**Search for the biaxial strain in the (010) plane that gives ZrHf2NbO8 (Pmm2) the wanted volume per atom**

For ZrHf2NbO8 (Pmm2), the biaxial strain in the (010) plane was sought at which the calculated volume per atom equals 10.118 Å³ within 0.030 Å³. All runs used LDA in GPAW 26.7.0. Runs are restricted to -2.4, -1.2, 0, +1.2 and +2.4 %.

Starting at 0 %, the calculation yields 10.441 Å³. The value obtained so far is too high. Since stretching a crystal usually gives it more volume, the next run uses -1.2 %, which gives 10.289 Å³. The linear estimate based on the last two runs is about -2.5 %. Running at the nearest available setting, -2.4 %, yields 10.137 Å³. This lies within the tolerance, so the search ends here.